Which of 10 crystals of space group P-3m1 has a minimum optical phonon frequency of 42 cm⁻¹, within 4 cm⁻¹? Minimum optical phonon frequency is calculated for one candidate at a time with r2SCAN in the unnamed plane-wave code.

For each candidate, the volume per atom from earlier calculations is listed below.

| candidate | volume per atom (Å³) |
|---|---|
| Ge3Sn | 25.8 |
| Y2O3 | 13.5 |
| Mg2GeO4 | 11.0 |
| SrCa2F6 | 14.3 |
| MgPb2SeS2 | 24.5 |
| Al3Pd2 | 15.9 |
| LuScAl2O6 | 10.8 |
| CuAg3Sn4 | 22.0 |
| La2O3 | 16.4 |
| Sc2O3 | 11.0 |

Among crystals of space group P-3m1, a larger volume per atom has mostly gone with a lower minimum optical phonon frequency in earlier results, and the search uses this.

For Sc2O3, the first candidate, the calculation gives 189 cm⁻¹. Too high. Next candidate with a larger volume per atom: Ge3Sn (25.8 Å³), result 40 cm⁻¹. This crystal fits the search, which ends after two runs.